This section looks for the biaxial strain in the (010) plane that gives TaNbP2 (Cm) a density of 8.824 g/cm³, within 0.010 g/cm³. All runs use PBEsol in VASP. Calculations are available only at -0.8, 0, +0.8 and +1.6 %.

A first calculation at 0 % yields 8.992 g/cm³. A result that is too high calls for a change of setting. The change is chosen because stretching a crystal usually lowers its density. +1.6 % is taken next. It yields 8.826 g/cm³. This value is close enough to the target. The search is complete.